The question is which of 9 crystals of space group P222 has a volume per atom of 23.19 Å³, to within 0.50 Å³. We answer it with PBEsol calculations in VASP 6.6.1, one candidate at a time. For every candidate, the mean atomic mass is already known and appears in the following table.

```
candidate  mean atomic mass (u)
GaInCdTe4                115.34
Sc3In5N8                  51.31
CsYCdN2                   72.45
In4Sb2AsP                101.09
SiGeSnPb5                156.93
Mg5Cd3Te8                 92.47
GaInCdSe4                 87.55
Mg5Cd3Se8                 68.16
AlInB2Sb4                 81.31
```

Earlier results for crystals of space group P222 show that those with a higher mean atomic mass mostly have a larger volume per atom, and this trend guides the choice among the candidates.

For GaInCdTe4, the first candidate, we obtain a volume per atom of 33.13 Å³.

This is too high, so we turn to a crystal with a lower mean atomic mass: Mg5Cd3Se8, with 68.16 u, gives 26.90 Å³.

Being above the target, this points to a crystal with a lower mean atomic mass, and Sc3In5N8, at 51.31 u, yields 15.01 Å³.

Search terminated without result. From the results so far and the search rule, the sought crystal should have a mean atomic mass between 51.31 u and 68.16 u. None of the untried candidates falls in this interval. Closest value obtained: 26.90 Å³, for Mg5Cd3Se8.